## Finding the biaxial strain in the (0001) plane that gives AlIn3As3P (R3m) a chosen density

Using PET-OMat-S+D3(BJ) in UPET 0.3.1, we look for the biaxial strain in the (0001) plane that brings the density of AlIn3As3P (R3m) to 4.905 g/cm³, within 0.008 g/cm³. The runs can only be made at the following settings: -0.75, 0, +0.75 and +1.5 %.

A first calculation at 0 % yields 4.954 g/cm³. To correct a value that is too high, we use the fact that stretching a crystal usually lowers its density. This leads to +1.5 %, and the run gives 4.851 g/cm³.

A straight line through the last two runs reaches the target at about +0.71 %. The nearest available setting is +0.75 %, which gives 4.903 g/cm³. Since this is close enough to 4.905 g/cm³, the search is complete.